The question here is at which biaxial strain in the (0001) plane the density of Al5InSb6 (P31m) reaches 4.471 g/cm³, to within 0.010 g/cm³. We answer it with PBE calculations in CP2K. The calculations can only be run at the following settings: -2, -1, 0, +1 and +2 %.

To start, we try -1 %, which gives 4.404 g/cm³.

The result so far is too low. Since stretching a crystal usually lowers its density, the next setting should lie on the side that corrects this, so we ran -2 %, which gave 4.474 g/cm³.

This result meets the target within the tolerance, so we stopped the search at this point.